Looking for the biaxial strain in the (001) plane that gives C (diamond) a density of 3.487 g/cm³ (within 0.005 g/cm³). Using PET-MAD-S 1.6 in UPET 0.3.1. We can compute at -0.5, 0, +0.5 and +1 % and at no other settings.

At 0 % the value is 3.547 g/cm³.

+1 % is next, because stretching a crystal usually lowers its density and the value so far is too high. It gives 3.487 g/cm³. The result is within the tolerance. The search is finished after two runs.